**Matching a wanted maximum zone-centre phonon frequency without LO shift within a set of crystals that contain iridium**

The task is to find, among 8 crystals that contain iridium, a crystal with a maximum zone-centre phonon frequency without LO shift of 257.6 cm⁻¹, within 7.0 cm⁻¹. We calculate the maximum zone-centre phonon frequency without LO shift for one candidate after another, with LDA in SIESTA 5.4.2.

Earlier calculations provide the mean nearest-neighbour distance of every candidate, which we collect here.

```json
[
  {"candidate": "Al4CoIr", "structure": "P4/mmm", "mean nearest-neighbour distance (Å)": 2.4516},
  {"candidate": "Sc2ZnIr", "structure": "Heusler", "mean nearest-neighbour distance (Å)": 2.7596},
  {"candidate": "AuIrSe2", "structure": "R-3m", "mean nearest-neighbour distance (Å)": 2.4489},
  {"candidate": "SrIrAs", "structure": "P6_3/mmc", "mean nearest-neighbour distance (Å)": 2.6915},
  {"candidate": "AlCuIr", "structure": "half-Heusler", "mean nearest-neighbour distance (Å)": 2.4213},
  {"candidate": "IrO2", "structure": "rutile", "mean nearest-neighbour distance (Å)": 1.9376},
  {"candidate": "TaCo2Ir", "structure": "P4/mmm", "mean nearest-neighbour distance (Å)": 2.5894},
  {"candidate": "PdIrGe", "structure": "P6_3/mmc", "mean nearest-neighbour distance (Å)": 2.5405}
]
```

The choice is guided by what earlier results show for crystals that contain iridium. Within this group, a larger mean nearest-neighbour distance mostly comes with a lower maximum zone-centre phonon frequency without LO shift. We start the search with Al4CoIr and obtain 431.6 cm⁻¹. That lies above the target, so we look for a larger mean nearest-neighbour distance. The choice is SrIrAs, whose mean nearest-neighbour distance is 2.6915 Å, and the result is 253.2 cm⁻¹. Since this falls within the tolerance, this crystal is the answer, found after two runs.